**Search over biaxial strain in the (0001) plane for a wanted minimum direct gap of AlInAsP (P3m1)**

The minimum direct gap of AlInAsP (P3m1) is to reach 1.11 eV within 0.01 eV. The biaxial strain in the (0001) plane needed is found by calculations with PBEsol in Quantum ESPRESSO. Of all settings, only -0.75, 0, +0.75 and +1.5 % can be used for runs.

First run at −0.75 % gives 1.17 eV.
0 % is tried next, as the first run, made at the outermost setting, came out too high and left settings on one side only. Result: 1.15 eV.
By a straight line through the last two runs, the target lies at about +1.50 %. Run at +1.5 %, the nearest available: 1.06 eV.
A straight line through the last two runs reaches the target at about +0.67 %. The nearest available setting, +0.75 %, gives 1.11 eV.
That matches 1.11 eV within tolerance, and the search stops here, after four runs.

The table lists every run in the order performed.

| strain (%) | minimum direct gap (eV) |
|---|---|
| −0.75 | 1.17 |
| 0 | 1.15 |
| 1.5 | 1.06 |
| 0.75 | 1.11 |